**Which of the single layers meets a set in-plane Young's modulus**

Among 12 single layers, one with an in-plane Young's modulus of 17 N/m, within 4 N/m, was sought. Candidates were calculated one after another with r2SCAN in GPAW.

For reference, the candidates' mean nearest-neighbour distances from earlier calculations were as follows.

| candidate | mean nearest-neighbour distance (Å) |
|---|---|
| Al6Te3Se2S | 2.51 |
| NbS2I2 | 2.49 |
| PbCl2 | 2.92 |
| HfSeS | 2.59 |
| InS | 2.53 |
| Sb | 2.86 |
| Re2SeS3 | 2.40 |
| WMoTe4 | 2.72 |
| WMoS4 | 2.40 |
| NbTe2 | 2.81 |
| Mo2SeS3 | 2.42 |
| Al2TeS | 2.50 |

Earlier data on single layers linked a larger mean nearest-neighbour distance with a lower in-plane Young's modulus in most cases. This relation, limited to single layers, directed the search. Candidate 1, Re2SeS3, gave an in-plane Young's modulus of 91 N/m. Above target, so the search moved to a larger mean nearest-neighbour distance: NbTe2 (2.81 Å) gave 64 N/m. Too high. A larger mean nearest-neighbour distance was sought, and PbCl2, at 2.92 Å, gave 16 N/m. With this result inside the tolerance, the crystal was identified and no further candidates were examined. The search used three runs.